Using VASP with r2SCAN, candidates from 8 sheets that contain lead are calculated one by one until one has an ionisation energy of 4.4 eV within 0.1 eV. Structures used here were relaxed beforehand with rev-vdW-DF2. Known values of the band gap, from earlier calculations, for each candidate:

```
candidate,form,band gap (eV)
PbO,2 layers,2.38
PbSe,3 layers,1.33
PbSb2Te4,2 layers,0.53
SnPbO2,single layer,2.97
PbBr2,"parallel, Br over Br",3.16
PbSeO3,2 layers,3.67
Pb3SO6,single layer,3.15
PbCl2,"parallel, Cl over Cl",3.51
```

For sheets that contain lead, a larger band gap has mostly gone with a higher ionisation energy in earlier results. The choice is guided by that.

A first calculation, for PbSeO3, returns 6.1 eV. Since the result exceeds the target, PbO follows, with a smaller band gap of 2.38 eV, and yields 4.5 eV. Target reached: PbO gives 4.5 eV, close enough to 4.4 eV, after two runs in all.